Using PBE+U calculations in VASP 6.6.1, one crystal at a time, we look among 11 crystals of space group C2/c that contain oxygen for a volume per atom of 10.8 Å³, within 0.3 Å³.

The mean atomic mass is already known for every candidate and is listed in the table below.

<table>
<tr><th>candidate</th><th>mean atomic mass (u)</th></tr>
<tr><td>Mg2V2MnO8</td><td>25.6</td></tr>
<tr><td>VTlGeO5</td><td>51.0</td></tr>
<tr><td>MnSbO2F2</td><td>41.1</td></tr>
<tr><td>Li2MnCrO4</td><td>23.1</td></tr>
<tr><td>NaCrGe2O6</td><td>31.6</td></tr>
<tr><td>Cs2ZnCo2O4</td><td>57.0</td></tr>
<tr><td>Cs3Cr2O2F7</td><td>47.7</td></tr>
<tr><td>MnSi2O5</td><td>23.9</td></tr>
<tr><td>Li2MnAs2O7</td><td>27.6</td></tr>
<tr><td>Na5Mn3AgO6</td><td>32.2</td></tr>
<tr><td>MnCdSi2O6</td><td>32.0</td></tr>
</table>

The search is guided by a trend seen in earlier results for crystals of space group C2/c that contain oxygen. In these, the ones with a higher mean atomic mass mostly have a larger volume per atom as well.

Beginning with Li2MnCrO4, we find 9.3 Å³. The value lies below the target, so the next candidate should have a higher mean atomic mass. We take Li2MnAs2O7, with 27.6 u, and obtain 14.8 Å³. Joining the last two results by a straight line, we expect the target near a mean atomic mass of 24.3 u. The closest remaining candidate is MnSi2O5, at 23.9 u, which yields 10.1 Å³. From a linear estimate through the last two results, the target should lie at a mean atomic mass near 24.5 u. Of the candidates still open, Mg2V2MnO8 at 25.6 u is nearest. It gives 10.8 Å³. With this result the search ends, since the crystal matches the target of 10.8 Å³.